Target effective electron mass among crystals that contain gallium

Target: an effective electron mass of 0.300 mₑ, within 0.020 mₑ, among 12 crystals that contain gallium. Each candidate is calculated in turn with PBEsol in GPAW. The underlying structures come from a prior relaxation with PBE.

From earlier calculations, the candidates have the following minimum direct gaps.

\begin{tabular}{lr}
\hline
candidate & minimum direct gap (eV) \\
\hline
ScGa2InO6 (Cm) & 1.749 \\
LuGa3O6 (R3) & 2.607 \\
Al5GaSb6 (P3m1) & 0.551 \\
GaBSbAs (R3m) & 0.699 \\
NaGaP2S7 (C2) & 1.948 \\
ScGa2InO6 (P-3m1) & 2.026 \\
Al2Ga3InP6 (Cm) & 1.224 \\
LaYGa2O6 (R32) & 3.435 \\
Y3Sc2GaN6 (P3m1) & 0.981 \\
ScGaInN3 (P3m1) & 0.891 \\
AlGaInP3 (P3m1) & 0.968 \\
AlGa2As3 (R3) & 0.480 \\
\hline
\end{tabular}

In crystals that contain gallium, earlier results link a larger minimum direct gap mostly to a larger effective electron mass. This trend guides which candidate comes next.

Y3Sc2GaN6 comes first and gives 0.270 mₑ. Since the value falls short of the target, Al2Ga3InP6 follows, with a larger minimum direct gap (1.224 eV) and a result of 0.122 mₑ. The result for Al2Ga3InP6 moved away from the target, against the rule of thumb, so the minimum direct gap does not decide alone. The search continues. To raise the result, ScGa2InO6 (Cm) is chosen for its larger minimum direct gap of 1.749 eV. It gives 0.288 mₑ. This is within tolerance of the target, 0.300 mₑ, so this crystal is the one sought. The search took three runs.